To find the strain along [0001] under uniaxial stress that brings the maximum zone-centre phonon frequency without LO shift of BN (wurtzite) to 1124 cm⁻¹ (within 2 cm⁻¹), I ran a series of LDA calculations with the unnamed code. The choice is limited to -3, -1.5, 0, +1.5 and +3 %, so any answer has to be one of those.

A first calculation at −3 % comes out at 1164 cm⁻¹. Too high on the first try, and that try was already at one end of the range. So the remaining candidates all lie on one side, and the next run uses −1.5 %, giving 1147 cm⁻¹. From the last two results, a straight line hits the target at roughly +0.5 %. The nearest setting, 0 %, gives 1135 cm⁻¹. Drawing a straight line through the last two points puts the target near +1.4 %. The closest setting I can use is +1.5 %, and it gives 1125 cm⁻¹. That is within the tolerance, so the search stops here.